The target is a work function of 3.63 eV, within 0.10 eV. The candidates are 10 films with (11-20) faces. Each run uses revPBE in SIESTA on one candidate. The table shows the mean nearest-neighbour distance for each candidate. These values were obtained in earlier calculations.

```
candidate,crystal structure,film,mean nearest-neighbour distance (Å)
Sr2CaLa3(11-20),–,"12 Å, Ca at the surface",3.74
BaSr2La3(11-20),–,"12 Å, Ba at the surface",3.79
InAg3(11-20),P-6m2,9.2 Å,2.92
Cd5Ag3Au2(11-20),–,"8 Å, Au at the surface",2.88
SrLa(11-20),–,"12 Å, Sr at the surface",3.79
CdAg(11-20),–,"8 Å, Ag at the surface",2.90
NaSr2La3(11-20),–,"12 Å, Na at the surface",3.59
Cd5Cu2Ag3(11-20),–,"8 Å, Cu at the surface",2.75
Zn2Cd5Ag3(11-20),–,"8 Å, Zn at the surface",2.80
ZnCd(11-20),WC type,8.7 Å,2.79
```

Within films with (11-20) faces, the work function is mostly smaller where the mean nearest-neighbour distance is larger. This rule from earlier results directs the search.

1. Candidate 1 is NaSr2La3(11-20), with a work function of 1.84 eV.
2. The result is too low. So the search turns to a smaller mean nearest-neighbour distance. The choice is Cd5Ag3Au2(11-20), at 2.88 Å. Its result is 3.66 eV.

The result matches the target of 3.63 eV within the tolerance. The search ends with this crystal.